Choosing the strain along [100] under uniaxial stress at which FeNiBi2 (Cmmm) attains a required mean nearest-neighbour distance

At which strain along [100] under uniaxial stress does the mean nearest-neighbour distance of FeNiBi2 (Cmmm) reach 2.7214 Å, to within 0.0030 Å? Calculations with PBEsol in VASP 6.6.1 are used to find out. Calculations can be run only at the following settings: -2.4, -1.2, 0, +1.2 and +2.4 %.

The first run, at −2.4 %, gives 2.6610 Å.

The value so far is too low. Since stretching a crystal usually moves its atoms apart, the next setting to try is 0 %, which gives 2.7030 Å.

A linear estimate from the last two runs puts the target at roughly +1.1 %. We therefore run at +1.2 %, the closest available setting, and obtain 2.7210 Å.

That is close enough to the target to count, and the search ends here.

For reference, the runs are gathered below in the sequence in which they were performed.

```
strain (%)  mean nearest-neighbour distance (Å)
−2.4                                     2.6610
0                                        2.7030
1.2                                      2.7210
```